### Finding the biaxial strain in the (0001) plane that gives Sc2AlInN4 (R-3m) a set mean nearest-neighbour distance

At which biaxial strain in the (0001) plane would the mean nearest-neighbour distance of Sc2AlInN4 (R-3m) come to 2.206 Å, within 0.002 Å? We answered this with PET-OMat-S+D3(BJ) runs in UPET. Only the settings -1.2, 0, +1.2 and +2.4 % were accessible to the calculations.

At 0 %, the first result was 2.191 Å. So far the value had been too low. As stretching a crystal usually moves its atoms apart, the search continued at +1.2 %, where the result was 2.205 Å. This met the target of 2.206 Å within the tolerance after two runs in total.